How I found the biaxial strain in the (0001) plane for a chosen mean nearest-neighbour distance in Sc2GaInO6 (P-3m1)

To find the biaxial strain in the (0001) plane that brings the mean nearest-neighbour distance of Sc2GaInO6 (P-3m1) to 2.053 Å (within 0.001 Å), I ran a series of PBEsol calculations in Quantum ESPRESSO. I can only run the calculations at -1.6, -0.8, 0, +0.8 and +1.6 %, so the answer has to come from one of those settings.

At 0 % the first calculation gives 2.057 Å.

At this point the value is too high. Since stretching a crystal usually moves its atoms apart, I moved to -0.8 %, which gave 2.051 Å. So the search ends without a match. The neighbours -0.8 % and 0 % straddle 2.053 Å, and neither is close enough. I would report -0.8 %, which gave 2.051 Å, and note that a linear estimate places the target near -0.53 %.